It was to be determined which of 13 crystals of two elements has a density of 3.868 g/cm³ within 0.300 g/cm³. Candidates were calculated one after the other using the unnamed code at the r2SCAN+rVV10 level.

Known values of the mean atomic mass for the candidates are listed as follows.

| candidate | structure | mean atomic mass (u) |
|---|---|---|
| GaS | R-3m | 51 |
| GaP | P6_3/mmc | 50 |
| SiO2 | CdI2 type | 20 |
| MnCl3 | P3_212 | 40 |
| BAs | zinc blende | 43 |
| NiSe2 | Pa-3 | 72 |
| In2Se3 | Pnma | 93 |
| CS2 | rutile | 25 |
| CuPt3 | I4/mmm | 162 |
| VTe2 | CdI2 type | 102 |
| MgO | wurtzite | 20 |
| PbBr2 | P3m1 | 122 |
| TaP | I4_1md | 106 |

Earlier results for crystals of two elements show that those with a higher mean atomic mass mostly have a higher density. This is used to guide the choice of candidates.

For CuPt3, calculated first, the result was 18.857 g/cm³.

Since the last result was too high, a candidate with a lower mean atomic mass was taken. For MgO (20 u), 2.859 g/cm³ was obtained.

A linear estimate from the last two results placed the target at a mean atomic mass of about 29 u. The nearest candidate left was CS2 (25 u), which gave 1.595 g/cm³.

For CS2, the deviation from the target increased, in contradiction to the rule of thumb. Factors other than the mean atomic mass must contribute, and further candidates were considered. Since the last result was too low, a candidate with a higher mean atomic mass was taken. For GaP (50 u), 3.391 g/cm³ was obtained.

Drawing a straight line through the previous two results pointed to a mean atomic mass of about 57 u. Among those left, GaS (51 u) was closest. Its result was 3.910 g/cm³.

The value of 3.910 g/cm³ for GaS satisfies the target of 3.868 g/cm³. This concluded the search after five runs.